**Selecting among crystals that contain nitrogen by their density**

This page records a search among 9 crystals that contain nitrogen for a density of 5.266 g/cm³ (tolerance 0.300 g/cm³). Each candidate was calculated individually with r2SCAN+SOC as implemented in VASP 6.6.1. For every candidate, the mean atomic mass is known beforehand and given below.

```
candidate        mean atomic mass (u)
GaN (rock salt)                 41.87
TiN (rock salt)                 30.94
NaCSN (R3m)                     20.27
InN (rock salt)                 64.41
NaCNO (R3m)                     16.25
YN (rock salt)                  51.46
AlB2PN2 (P3m1)                  17.93
ZrMoN2 (P-6m2)                  53.80
HfMoN2 (P-6m2)                  75.61
```

For crystals that contain nitrogen, earlier results indicate that the density is mostly higher where the mean atomic mass is higher. The choice of candidates follows this tendency.

The value obtained for HfMoN2, the starting candidate, is 11.691 g/cm³. As the result exceeds the target, the search moves to a lower mean atomic mass. The next candidate, TiN (30.94 u), yields 5.390 g/cm³. Since the value is within the tolerance, this crystal is identified as the one sought, and no further candidates need to be examined.